**Choosing from crystals of two elements by density**

The target is a density of 7.1 g/cm³, within 0.4 g/cm³, among 8 crystals of two elements. Each candidate's density is calculated in turn with r2SCAN in VASP.

For every candidate, the mean atomic mass is known in advance:

```
candidate          mean atomic mass (u)
HfSe2 (fluorite)                  112.1
FeSi (P2_13)                       42.0
NbW6 (C2/m)                       170.8
PdO (zinc blende)                  61.2
VW (Cmmm)                         117.4
InI (rock salt)                   120.9
Ir2Si (P6_3/mmc)                  137.5
Ag3Ru7 (P-6m2)                    103.1
```

Earlier results for crystals of two elements point to a rule that holds for most of them: a higher mean atomic mass goes with a higher density. The candidates were picked on that basis. For FeSi, the first candidate, the result is 6.5 g/cm³. That is too low, so the next candidate has a higher mean atomic mass: PdO, at 61.2 u. It gives 7.2 g/cm³. This is the crystal in question. The search is finished after two runs.